## Crystals of three elements: selection by transverse speed of sound

Among 11 crystals of three elements, we look for one with a transverse speed of sound of 3.55 km/s ± 0.09 km/s. Candidates are calculated one by one with MACE-MPA-0 in MACE. Table: mean nearest-neighbour distance for each candidate, from earlier calculations.

| candidate | mean nearest-neighbour distance (Å) |
|---|---|
| Sc2GeO5 (C2/c) | 1.88 |
| ScFeO3 (R3c) | 2.01 |
| LaSi2Ge2 (P-3m1) | 2.60 |
| Ge4Se3S (Pm-3m) | 2.81 |
| Al2CuRu (P4mm) | 2.57 |
| NbGeO4 (R-3m) | 2.12 |
| BaMgGa (P4/nmm) | 3.13 |
| AlInIr6 (P4/mmm) | 2.72 |
| In2AsP (F-43m) | 2.61 |
| WMo2N3 (C2/m) | 2.17 |
| ThLaZn4 (Pmmm) | 2.85 |

Since earlier results for crystals of three elements mostly pair a larger mean nearest-neighbour distance with a lower transverse speed of sound, the search is guided by the mean nearest-neighbour distance.

Starting with Sc2GeO5, the calculation gives 3.98 km/s. The value exceeds the target, so the choice moves to a larger mean nearest-neighbour distance. ScFeO3 (2.01 Å) gives 3.99 km/s. Against the rule of thumb, the result for ScFeO3 lies further from the target. Mean nearest-neighbour distance alone does not decide the outcome, and the search goes on. To lower the result, the next crystal has a larger mean nearest-neighbour distance: WMo2N3, 2.17 Å, giving 4.33 km/s. Here the rule of thumb fails: WMo2N3 moved the result away from the target. Mean nearest-neighbour distance is not the whole story. The search goes on. To lower the result, the next crystal has a larger mean nearest-neighbour distance: Al2CuRu, 2.57 Å, giving 3.51 km/s. This is the crystal sought, and the search stops here after four runs.